At what isotropic strain does the pressure of BN (wurtzite) reach 22 GPa, within 2 GPa? Calculations with PBEsol in the unnamed plane-wave code answer the question. Runs were possible at a fixed set of values, namely -3, -2.4, -1.8, -1.2 and -0.6 %.

The search begins at -0.6 %, which gives 7 GPa.
The result is too low. Basic physics says that compressing the lattice raises the pressure. This makes -1.2 % the sensible next setting. It returns 15 GPa.
Following a straight line through the last two points leads to about -1.73 %. The nearest setting on offer is -1.8 %, and it yields 23 GPa.
That does it. The run at -1.8 % gives 23 GPa, and the target is reached after three runs.